The aim is to find the strain along a shortest lattice vector under uniaxial stress at which the ionisation energy of ZrSe2 (single layer) equals 5.335 eV to within 0.010 eV. Calculations were performed with PBEsol in GPAW 26.7.0. Calculations are available only at -2.4, -1.2, 0, +1.2 and +2.4 %.

The initial calculation at 0 % yields 5.525 eV. Too high. With only one run, the direction is unknown, so −1.2 % was tried next. The result is 5.430 eV. The last two results, connected by a straight line, meet the target at about −2.4 %. At −2.4 %, the closest available setting, the result is 5.329 eV. With this result inside the tolerance, the search is complete. It required three runs.